This section looks among 10 crystals that contain caesium for one whose transverse speed of sound lies within 0.070 km/s of 0.959 km/s. Each candidate was calculated in turn with CHGNet 0.3.0 in the chgnet package. I list below the mean nearest-neighbour distance of the candidates, as known from earlier calculations.

```
candidate,mean nearest-neighbour distance (Å)
CsK2ScV2O8 (P-3m1),2.01
CsRbGeF6 (F-43m),2.14
CsScMo2O8 (P-3m1),1.95
CsGaTc2O6 (P4/mmm),2.00
Cs2KScV2O8 (P3m1),2.04
Cs2NiF6 (Fm-3m),2.12
CsYWMoO8 (P3m1),1.97
CsGeBr3 (cubic perovskite),3.03
CsGeI3 (cubic perovskite),3.26
Cs2SnF6 (P-3m1),2.28
```

Among crystals that contain caesium, a larger mean nearest-neighbour distance has mostly gone with a lower transverse speed of sound in earlier results. This guided the choice of candidates.

A first calculation for CsYWMoO8 gave 1.450 km/s. With the result too high, a larger mean nearest-neighbour distance was called for, and Cs2SnF6 (2.28 Å) came next, giving 1.287 km/s. A straight line through the last two results put the target at a mean nearest-neighbour distance of about 2.90 Å. Of the remaining candidates, CsGeBr3 came nearest (3.03 Å) and gave 1.195 km/s. To bring the value down, I chose CsGeI3, whose mean nearest-neighbour distance is larger at 3.26 Å. Its result was 0.954 km/s. This crystal is the one that was sought, and the search ended after four runs.